The density of GaInBiAs (Pmm2) depends on the biaxial strain in the (100) plane, and PET-MAD-S 1.6 runs in UPET are used to find where it reaches 6.29 g/cm³, within 0.02 g/cm³. The workflow accepts -2.4, -1.2, 0, +1.2 and +2.4 % as settings and no others.

The search starts at 0 %, where the result is 6.45 g/cm³. +1.2 % is chosen next because the value is too high and stretching a crystal usually lowers its density. The calculation returns 6.37 g/cm³. From the last two runs, a linear estimate places the target at about +2.4 %. At +2.4 %, the nearest setting available, the result is 6.29 g/cm³. This is within the tolerance of the target, and the search ends after three runs.